# Tuning the lattice parameter a of Ni2SiGe (Pmc2_1) by share of Ni replaced by Pd

At which share of Ni replaced by Pd does Ni2SiGe (Pmc2_1) reach a lattice parameter a of 3.4786 Å, within 0.0080 Å? We answer this with PET-OMat-S calculations in UPET. We can run at 0, 25, 50, 75 and 100 % only.

The first run, at 100 %, gives 3.5362 Å. Because the first run already sat at one end of the range and came out too high, the search can only move to one side. With 50 %, the result is 3.4227 Å.

The linear estimate from the last two runs is about 75 %. At 75 %, the nearest setting available, the result is 3.4743 Å. Since this falls within the tolerance, no further run is needed.